Using Quantum ESPRESSO with PBEsol, we calculate the minimum optical phonon frequency of 9 crystals of space group P6/mmm one at a time, until one reaches 61.01 cm⁻¹ within 10.00 cm⁻¹.

Below, each candidate is listed with its volume per atom from earlier calculations.

| candidate | volume per atom (Å³) |
|---|---|
| BaPd5 | 18.8 |
| CaZn5 | 16.6 |
| MnB2 | 7.3 |
| VB2 | 7.7 |
| TaGa2 | 15.7 |
| MgB2 | 9.5 |
| VGa2 | 14.1 |
| SrPd5 | 18.1 |
| NbGa2 | 15.7 |

Earlier results for crystals of space group P6/mmm show that those with a larger volume per atom mostly have a lower minimum optical phonon frequency. This guides the choice of candidates. For CaZn5, the first candidate, the result is 79.86 cm⁻¹. Above target, so we choose a larger volume per atom. SrPd5 (18.1 Å³) gives 62.93 cm⁻¹. The search is therefore over: this crystal meets 61.01 cm⁻¹.